For CdS (rock salt), the aim is a surface energy of 0.744 J/m², within 0.005 J/m², and the thickness of a film with (110) faces needed for it is sought through calculations with PBEsol in VASP. Runs could be performed at 5.7, 9.5, 13.3 and 17.2 Å and at no other settings.

A first calculation at 13.3 Å gives 0.727 J/m².

Since the value is too low and a single run gives no direction, a second one follows at 9.5 Å, yielding 0.747 J/m².

The result falls within the tolerance, which concluded the search.